We search for the strain along [0001] under uniaxial stress that sets the mean nearest-neighbour distance of CdHgSeS (P3m1) to 2.5643 Å within 0.0006 Å. Each run uses PBEsol in Quantum ESPRESSO 7.5. Calculations are available only at -1.6, -0.8, 0, +0.8 and +1.6 %.

We begin with 0 %, which gives 2.5580 Å. The current result is too low. It is known that stretching a crystal usually moves its atoms apart. This points to +0.8 %, which yields 2.5612 Å. The last two runs define a straight line. This line meets the target at about +1.57 %. We use +1.6 %, the nearest available setting, and obtain 2.5647 Å. With this result inside the tolerance, the search stops.